For PbSb2O6 (P-31m), which biaxial strain in the (0001) plane brings the mean nearest-neighbour distance to 2.055 Å, within 0.002 Å? Each trial is an LAK calculation in VASP 6.6.1. The available settings are -4.5, -3, -1.5 and 0 %. There are no runs at any other setting.

First run, at 0 %: 2.067 Å. Current value: too high. The physics says that stretching a crystal usually moves its atoms apart, so the next setting is -1.5 %, and it yields 2.056 Å. This lies within the tolerance of the target, and the search is done.